The question here is which of the 9 crystals of two elements comes to a minimum direct gap of 5.0 eV, to within 0.1 eV. Calculations are done one candidate at a time, with mBJ in VASP 6.6.1. The calculations use structures previously relaxed with a different method, PBEsol. For reference, the mean atomic mass of every candidate is given below.

| candidate | structure | mean atomic mass (u) |
|---|---|---|
| SiC | zinc blende | 20.0 |
| Na2S | antifluorite | 26.0 |
| As2O5 | Fdd2 | 32.8 |
| CdS | wurtzite | 72.2 |
| KH | rock salt | 20.1 |
| BaTe | rock salt | 132.5 |
| HfO2 | C2/m | 70.2 |
| FeF2 | rutile | 31.3 |
| MgTe3 | P-42_1m | 101.8 |

The choice was guided by earlier results for crystals of two elements: where the mean atomic mass is higher, the minimum direct gap is mostly smaller.

CdS is calculated first and gives 2.7 eV. With the result too low, the next choice is KH, which has a lower mean atomic mass (20.1 u). The calculation gives 6.1 eV. Taking the last two results as points on a straight line places the target at a mean atomic mass near 37.0 u. With 32.8 u, As2O5 is the nearest remaining candidate. It gives 4.1 eV. On a linear estimate the target corresponds to a mean atomic mass of about 27.1 u. Among those left, Na2S lies closest with 26.0 u. Its result is 5.0 eV. The search ends with this crystal, whose result is within the tolerance.